**Tuning the density of NaBi (P4/mmm) by pressure**

This search looks for the pressure at which NaBi (P4/mmm) has a density of 7.142 g/cm³, within 0.020 g/cm³. Each run uses PBEsol in Quantum ESPRESSO. Runs are available only at 0, 0.5, 1 and 1.5 GPa.

The search starts at 0 GPa. The result is 6.928 g/cm³. The last result was too low. The next setting was chosen on the side indicated by a known effect. That effect is that pressure raises the density. With 1 GPa, the value is 7.137 g/cm³. The search finished after two runs. The last result is within the tolerance.